At what biaxial strain in the (001) plane does the density of FeCoNi2 (Pmmm) come to 9.28 g/cm³, within 0.03 g/cm³? To answer this, we ran calculations with PBEsol in VASP at a sequence of settings. Only the settings -3, -2, -1 and 0 % were available for runs, and no values between them have been computed.

At 0 %, the first calculation returned 9.10 g/cm³.

The value obtained so far was too low, and since stretching a crystal usually lowers its density, the search moved to −2 %, which gave 9.36 g/cm³.

From a linear estimate based on the last two runs we expected the target at about −1.4 %, so we ran at −1 %, the closest setting available, and obtained 9.23 g/cm³.

With the neighbouring settings −2 % and −1 % bracketing the target of 9.28 g/cm³ but neither result within the tolerance, the search concluded without success. Of the two, −1 % came nearest, at 9.23 g/cm³. Linear interpolation between them gives an estimate of about −1.4 %.